This workflow looks for the biaxial strain in its plane that brings the work function of VSn2Se6 (single layer) to 5.653 eV, with a tolerance of 0.007 eV. The calculations use PBE in GPAW. No run can be made at settings other than 0, +0.75, +1.5 and +3 %.

At 0 %, the first calculation gives 5.620 eV.

The first run used the setting at one end of the available range, and its result was too low. Only settings on one side of it remain, so the next run uses +1.5 %, which gives 5.694 eV.

A straight line through the last two runs reaches the target at about +0.67 %. The nearest available setting is +0.75 %, which gives 5.657 eV.

The search is complete after three runs, because this value is within the tolerance.